A search among crystals that contain lanthanum for a given formation energy

The task is to identify, among 11 crystals that contain lanthanum, one with a formation energy of -1.717 eV/atom within 0.060 eV/atom. Calculations with PBE in GPAW are carried out for one candidate at a time.

The candidates and their mean nearest-neighbour distances, as known from earlier calculations, are summarised below.

```
candidate    structure  mean nearest-neighbour distance (Å)
NaLaIrO4          I4mm                                2.082
LaAlGe          I4_1md                                2.757
LaAl2      cubic Laves                                3.048
NaLaRu2O6       P4/mmm                                2.101
LaFeSO2         P4/mmm                                2.224
NaLaHf2O6       P4/mmm                                2.219
LaCdGe           P-6m2                                2.885
LaPbP            P-6m2                                3.007
LaCeBr6            P-6                                3.078
La2CuSi         P4/mmm                                3.187
LaGa2           P6/mmm                                2.792
```

Among crystals that contain lanthanum, earlier results indicate that a larger mean nearest-neighbour distance mostly goes with a higher formation energy. The selection of candidates is guided accordingly.

The search started from La2CuSi, for which the calculated formation energy is -0.335 eV/atom.

The result lies above the target. Accordingly, LaAlGe was selected, whose mean nearest-neighbour distance of 2.757 Å is smaller. Its calculation yielded -0.710 eV/atom.

Because the result is too high, a candidate with a smaller mean nearest-neighbour distance followed, namely LaFeSO2 with 2.224 Å. The calculated value is -1.678 eV/atom.

This crystal is therefore the one sought, and the search is concluded after three runs.